### Picking one of the crystals that contain fluorine by its density

Out of 10 crystals that contain fluorine, we wanted the one whose density is 5.233 g/cm³, give or take 0.200 g/cm³. Each candidate was calculated in turn with PBEsol, using Quantum ESPRESSO. The mean atomic mass of every candidate was known beforehand. Here it is:

```
candidate  structure  mean atomic mass (u)
RbAsF6           R-3                    34
Rb2BrF        P4/mmm                    67
Cd2NF           R-3m                    64
K3SF           Pm-3m                    34
AgHg2F3        P-3m1                    94
SrIF        P6_3/mmc                    78
K2ZnCl2F2     I4/mmm                    36
RbSrCO3F       P-6m2                    36
SrCdF4          R-3m                    46
LiMg5O3F5        R3m                    19
```

A helpful pattern from earlier work on crystals that contain fluorine is that those with a higher mean atomic mass mostly have a higher density. We can use that to decide which candidate to try.

I started with RbAsF6, which gives 3.622 g/cm³. The result is below the target. I therefore moved to a crystal with a higher mean atomic mass, namely SrCdF4 (46 u), which gives 5.287 g/cm³. This crystal is the answer, since its result is within the tolerance of the target.